Using PBE in GPAW 26.7.0, we calculate the effective hole mass of 10 crystals of three elements one by one until one comes within 0.10 mₑ of 2.05 mₑ. The crystal structures had been relaxed with PBEsol before these calculations.

Earlier calculations give the minimum direct gap for each candidate:

| candidate | structure | minimum direct gap (eV) |
|---|---|---|
| Li7VO6 | R3 | 1.84 |
| Li4GeO4 | P-1 | 4.29 |
| ScInN2 | R-3m | 2.59 |
| SiPbS4 | I-4 | 1.04 |
| Zn4Te3S | P-43m | 1.13 |
| Si3PbC4 | Cm | 1.63 |
| Al3GaO6 | Cm | 4.17 |
| Cd3SeS2 | P31m | 0.95 |
| LaScO3 | P3m1 | 3.82 |
| Sc5AlN6 | P-6m2 | 1.47 |

The choice is guided by a trend seen in earlier results for crystals of three elements: the ones with a larger minimum direct gap mostly have a larger effective hole mass.

1. We start with Zn4Te3S, which gives 0.22 mₑ.
2. The result is below the target, so we move to a larger minimum direct gap and try ScInN2, at 2.59 eV. It gives 0.41 mₑ.
3. To bring the value up, we choose a crystal with a larger minimum direct gap, namely Al3GaO6 (4.17 eV). The result is 3.45 mₑ.
4. Drawing a straight line through the last two points, the target should be near a minimum direct gap of 3.44 eV. We take LaScO3 (3.82 eV), the nearest one left, and get 2.01 mₑ.

This one is close enough to 2.05 mₑ: LaScO3 gives 2.01 mₑ. That makes four runs altogether.